Which strain along [1-100] under uniaxial stress gives Si2GeSn (P3m1) a maximum zone-centre phonon frequency without LO shift of 445.25 cm⁻¹, within 0.70 cm⁻¹? Runs with GFN1-xTB in tblite 0.8.0 settle it. Runs are possible only at the following settings: -2.25, -1.5, -0.75 and 0 %.

At 0 % the result is 434.66 cm⁻¹.

Starting at the extreme setting left a value that is too low. Every remaining setting lies on one side. The next run uses −1.5 % and gives 444.87 cm⁻¹. The result lies within the tolerance, so no further run is needed.